Target density of states near the Fermi level: 0.522 states/eV per atom, within 0.030 states/eV per atom. Candidates: 10 films with (010) faces. Calculated one by one, revPBE, SIESTA 5.4.2. Below is the mean nearest-neighbour distance for every candidate, taken from earlier calculations.

```
candidate          crystal structure                     film  mean nearest-neighbour distance (Å)
Ti3Sn3S2O10(010)                   –   10 Å, S at the surface                               2.0556
NbWMo(010)                         –   9 Å, Mo at the surface                               2.7379
Nb2CoW2Mo(010)                     –   9 Å, Co at the surface                               2.6675
TiVSi4(010)                     Amm2                    5.2 Å                               2.4936
TcO2(010)                     P2_1/c                    4.8 Å                               1.9015
Ti3Sn3Se2O10(010)                  –  10 Å, Se at the surface                               2.0723
TiSi(010)                       Cmmm                    4.1 Å                               2.6449
TiMo(010)                       Cmmm                    9.2 Å                               2.7010
Nb2W2MoSi(010)                     –   9 Å, Si at the surface                               2.6962
Cu2AgSn(010)                  P2_1/m                    8.9 Å                               2.7127
```

For films with (010) faces, a larger mean nearest-neighbour distance mostly goes with a higher density of states near the Fermi level. That is from earlier results. We use it to pick the next candidate. Started with NbWMo(010). Got 0.853 states/eV per atom. Too high. Next comes TiVSi4(010), whose mean nearest-neighbour distance is smaller at 2.4936 Å. Its result is 0.750 states/eV per atom. From the last two results, a straight line points to a mean nearest-neighbour distance of about 1.9528 Å. Ran TcO2(010) (1.9015 Å): 0.501 states/eV per atom. This is the one. We stop here.